A search of crystals that contain tungsten for a prescribed formation energy

The question is which of 11 crystals that contain tungsten has a formation energy of −0.37 eV/atom, within 0.03 eV/atom. The formation energy is calculated for one candidate at a time with PET-OMat-S in UPET.

From earlier calculations, the mean nearest-neighbour distance of the candidates is as follows.

\begin{tabular}{lr}
\hline
candidate & mean nearest-neighbour distance (Å) \\
\hline
CoW2B2 (Immm) & 2.113 \\
Ta5WC2N4 (Cm) & 2.085 \\
Co5IrWMo (Amm2) & 2.523 \\
NiPtW (Imm2) & 2.656 \\
HfWS4 (P-4m2) & 2.475 \\
Ta2WN3 (P-6) & 2.079 \\
WMoN2 (P-3m1) & 2.188 \\
ZrHfWMo3 (R3m) & 2.838 \\
AlCo6W (P-6m2) & 2.493 \\
TiWC2 (P-6m2) & 2.079 \\
Ta2CrWN2 (P4mm) & 2.152 \\
\hline
\end{tabular}

Earlier results for crystals that contain tungsten show that those with a larger mean nearest-neighbour distance mostly have a higher formation energy. This guides the choice of the next candidate.

The first calculation, for Co5IrWMo, yields a formation energy of −0.13 eV/atom. Since the value is too high, the search moves to a smaller mean nearest-neighbour distance and takes WMoN2 (2.188 Å), which yields −0.38 eV/atom. Since this crystal matches the target of −0.37 eV/atom, the search concludes with it.